## Selecting from crystals that contain vanadium by volume per atom

Among 15 crystals that contain vanadium, which has a volume per atom of 14.6 Å³, within 0.2 Å³? To find out, we calculated the volume per atom of one candidate at a time with rSCAN in GPAW.

Before the search, the mean atomic mass of each candidate was already available. It is listed below.

```
candidate     structure  mean atomic mass (u)
VPd3         Cu3Au type                  92.6
VRe           CsCl type                 118.6
VMo           CsCl type                  73.4
VMoGe4           Pmc2_1                  72.9
VSi2             I4/mmm                  35.7
V2GeC               R3m                  46.6
TaVC2              R-3m                  64.0
VWGe4            Pmc2_1                  87.6
Ta2VN3            P-6m2                  75.8
VFeBi      half-Heusler                 105.3
VZn3         Cu3Au type                  61.8
VGa2             P6_422                  63.5
VMoN2             P-3m1                  43.7
NbV2N3              P-6                  39.5
VC            rock salt                  31.5
```

Earlier results for crystals that contain vanadium show that those with a higher mean atomic mass mostly have a larger volume per atom. We use this to guide the choice of candidates.

1. A first calculation for V2GeC gives 11.7 Å³.
2. Too low a value calls for a higher mean atomic mass. The next candidate is Ta2VN3, at 75.8 u, and it gives 10.1 Å³.
3. The rule of thumb fails for Ta2VN3, whose result lies further from the target. The mean atomic mass alone does not determine the outcome, so we proceed with further candidates. Since the result is too low, we moved to a higher mean atomic mass and calculated VFeBi (105.3 u), obtaining 17.1 Å³.
4. The linear estimate based on the last two results is a mean atomic mass of about 94.8 u. We therefore calculated VPd3, whose mean atomic mass of 92.6 u is the closest among those left, and obtained 14.6 Å³.

That matches the target of 14.6 Å³, so this is the crystal sought, found after four runs.